Finding the strain along [0001] under uniaxial stress that gives TiCo2 (P6_3/mmc) the wanted volume per atom

Using the unnamed code with PBEsol, I searched for the strain along [0001] under uniaxial stress at which the volume per atom of TiCo2 (P6_3/mmc) comes to 11.867 Å³, within 0.010 Å³. The runs are limited to the following settings: -2, -1, 0, +1 and +2 %.

At 0 % the result is 11.742 Å³. The value so far is too low. Since stretching a crystal usually gives it more volume, the next run goes to +2 %, which gives 11.861 Å³. That meets the target of 11.867 Å³ within the tolerance. The search is finished.